# Finding the strain along [001] under uniaxial stress at which Ca4Bi2O (I4/mmm) has the desired uniaxial stress

The aim is to find the strain along [001] under uniaxial stress at which the uniaxial stress of Ca4Bi2O (I4/mmm) comes to 1.03 GPa, within 0.20 GPa. Calculations with PBEsol in VASP 6.6.1 are used for this. The available settings are limited to -3, -1.5, +1.5 and +3 %, and no runs can be made at other values.

The first run, at +3 %, gives 2.01 GPa. The value obtained is too high. Physically, more stretching needs more tensile stress. The search accordingly proceeds to −1.5 %, with a result of −1.21 GPa. A straight line through the last two runs reaches the target at about +1.6 %. The nearest setting available is +1.5 %, which gives 1.07 GPa. This value meets the tolerance, and no further runs are needed.